At which strain along [1-100] under uniaxial stress does LiBC (P6_3/mmc) attain a longitudinal speed of sound of 12.378 km/s, to within 0.006 km/s? This was determined from PBEsol calculations performed with Quantum ESPRESSO. Calculations are available only at the following settings: -0.5, 0, +0.5 and +1 %.

At -0.5 %, the calculation gives 12.456 km/s. The first run used the extreme setting and returned a value that was too high. This left settings on a single side of it, of which 0 % was tried next. The result was 12.416 km/s. Drawing a straight line through the two most recent runs gives an estimate of about +0.48 %. The nearest setting available is +0.5 %, which yields 12.376 km/s. With the target of 12.378 km/s reproduced within the tolerance, the search is complete.